## Adjusting the pressure to obtain a chosen lattice parameter c for ReMoTeS3 (P3m1)

At which pressure does the lattice parameter c of ReMoTeS3 (P3m1) come to 12.080 Å, within 0.010 Å? This question is answered here with PBE+D3(BJ) calculations in VASP 6.6.1. Only the settings 0, 0.5, 1, 1.5 and 2 GPa were available for the runs.

The search begins at 0 GPa, where the result is 12.213 Å. It is known that pressure usually shortens the lattice parameters. As the current value was too high, this pointed towards 1 GPa, and that run returned 12.078 Å. This meets the target of 12.080 Å within the tolerance, which brought the search to an end.